### Search for the strain along [0001] under uniaxial stress that gives Si2Ge2SnC (P3m1) the wanted mean nearest-neighbour distance

At which strain along [0001] under uniaxial stress does the mean nearest-neighbour distance of Si2Ge2SnC (P3m1) reach 2.2051 Å, within 0.0009 Å? This was determined with PBEsol calculations in GPAW. Only the settings -3, -2, -1 and 0 % were accessible in the calculations.

At 0 %, the initial value is 2.2154 Å.

Given that stretching a crystal usually moves its atoms apart, and that the value so far is too high, the next setting is -2 %. It gives 2.2073 Å.

A linear estimate from the last two points puts the target near -2.5 %, so the next run is at -3 %, the closest available setting. It yields 2.2030 Å.

The settings -3 % and -2 % are neighbours among those available, and the target of 2.2051 Å lies between their results. Neither result is within the tolerance, however. The closer of the two is -3 %, with 2.2030 Å, and a straight line between the two results reaches 2.2051 Å at about -2.5 %.